The target is a band gap of 13.35 eV ± 0.03 eV for NaHF2 (R-3m). The pressure is varied and each setting is evaluated with GLLB-SC in GPAW 26.7.0. Input structures were relaxed with PBEsol in a separate step. Calculations are available only at the following settings: 0, 2, 4 and 6 GPa.

An initial run at 4 GPa gives 13.56 eV.
The result is above the target. A single run does not indicate the direction, so 6 GPa is tested next, giving 13.70 eV.
The last step moved away from the target. The next run, on the other side, at 2 GPa, gives 13.42 eV.
Proceeding in the same direction to 0 GPa gives 13.26 eV.
The search terminates with no qualifying setting. Between the neighbouring settings 0 GPa and 2 GPa the result crosses the target of 13.35 eV, but both values miss it by more than the tolerance. 2 GPa comes closest with 13.42 eV, and linear interpolation locates the target at roughly 1.1 GPa.

For reference, the full set of runs is tabulated below in order of execution.

\begin{tabular}{lr}
\hline
pressure (GPa) & band gap (eV) \\
\hline
4 & 13.56 \\
6 & 13.70 \\
2 & 13.42 \\
0 & 13.26 \\
\hline
\end{tabular}